The task is to find, among 11 crystals of three elements, one with a minimum direct gap of 2.61 eV, give or take 0.10 eV. Each candidate is calculated in turn with vdW-DF-C09 in SIESTA 5.4.2. A separate method, PBEsol, was used to relax the structures first.

We already know the mean atomic mass of all candidates. Here it is:

```
candidate  structure  mean atomic mass (u)
TiMnO3           R3c                 30.16
V2CdO6          C2/m                 34.48
Mg2ZnO3         C2/m                 27.00
AlCuO2      P6_3/mmc                 30.63
Sc2Ga3Sb5       Imm2                 90.79
CuAgS           Cmcm                 67.83
ScTaO4          P2/c                 48.32
ScAlN2         P-4m2                 24.99
RbLiSe        P4/nmm                 57.13
RbLuTe2       I4/mcm                128.91
ZnGeN2          R-3m                 41.51
```

Past calculations on crystals of three elements point to a trend. A higher mean atomic mass mostly comes with a smaller minimum direct gap. This guides the choice of candidates.

Starting with ZnGeN2, we get 1.04 eV. The result is too low. The next pick is ScAlN2, with a lower mean atomic mass of 24.99 u. It returns 2.84 eV. Drawing a straight line through the last two results suggests a mean atomic mass of about 27.10 u. Next is Mg2ZnO3, which comes nearest with 27.00 u. It returns 3.50 eV. The result for Mg2ZnO3 moved away from the target, against the rule of thumb. So the mean atomic mass is not all that counts. The search goes on. Since the value exceeds the target, the search moves to a higher mean atomic mass. V2CdO6, at 34.48 u, gives 2.26 eV. Following a straight line through the last two points leads to a mean atomic mass of about 32.37 u. Among the remaining crystals, AlCuO2 is closest, at 30.63 u. It yields 2.62 eV. The result falls within the tolerance. This is the crystal the search set out to find.